# Picking from crystals that contain selenium a crystal with the right effective electron mass

The question was which of 10 crystals that contain selenium has an effective electron mass of 0.58 mₑ, to within 0.02 mₑ. I calculated the effective electron mass for one candidate at a time with PBE+D3(BJ) in GPAW. The candidates' minimum direct gaps, from calculations done earlier, are set out in this table:

| candidate | minimum direct gap (eV) |
|---|---|
| W3MoSe2S6 (P3m1) | 1.106 |
| BeCd2SeS2 (P3m1) | 1.004 |
| SnSe2 (Ibam) | 1.392 |
| ZrSnSe2S2 (P-3m1) | 0.812 |
| Bi2SeS2 (Pm) | 0.460 |
| GeSe2 (Ibam) | 0.847 |
| SiSe2 (Ibam) | 1.728 |
| In6Te3Se2S (Cm) | 0.764 |
| In2Se2S (Cm) | 0.693 |
| Ga2In6Se5S3 (Pm) | 0.563 |

Past results for crystals that contain selenium show the minimum direct gap and effective electron mass rising together for the most part, with a larger minimum direct gap generally meaning a larger effective electron mass. That shaped the order of the search. The first candidate was ZrSnSe2S2, with an effective electron mass of 0.46 mₑ. The value falls short, which calls for a larger minimum direct gap. BeCd2SeS2, with 1.004 eV, gave 0.15 mₑ. The result for BeCd2SeS2 moved away from the target, against the rule of thumb, so the minimum direct gap is clearly not all that counts. Since the result is below the target, I picked SiSe2, whose minimum direct gap is larger, at 1.728 eV. It came out at 0.57 mₑ. So this is the crystal in question, and the search ended after three runs.